At which biaxial strain in the (0001) plane does AlGaB2N4 (P3m1) attain a density of 4.416 g/cm³ (tolerance 0.010 g/cm³)? This is addressed with PBEsol calculations performed in VASP. Calculations are available only at the following settings: -1.5, -0.75, 0, +0.75 and +1.5 %.

The first run, at −0.75 %, gives 4.384 g/cm³.

The result so far is too low. Given that stretching a crystal usually lowers its density, −1.5 % is chosen next and yields 4.441 g/cm³. The target of 4.416 g/cm³ falls between the results of the adjacent settings −1.5 % and −0.75 %, and neither result lies within the tolerance, so no setting qualifies. The best available is −1.5 %, giving 4.441 g/cm³. Interpolating linearly gives an estimate of about −1.17 %.